The maximum atomic spin moment of CrB2 (P6/mmm) is to reach 2.132 μB, within 0.007 μB, by a suitable choice of pressure. Calculations with r2SCAN in VASP find it. The available settings are limited to 0, 4, 8 and 16 GPa.

The first run, at 16 GPa, gives 2.036 μB.

An end setting was used first and its value is too low. Only one side is left to search, and 8 GPa comes next, with 2.093 μB.

Drawing a straight line through the last two points puts the target near 2.5 GPa. We run the nearest setting, 4 GPa, and get 2.128 μB.

The result meets the target 2.132 μB within the tolerance, so no further run is needed.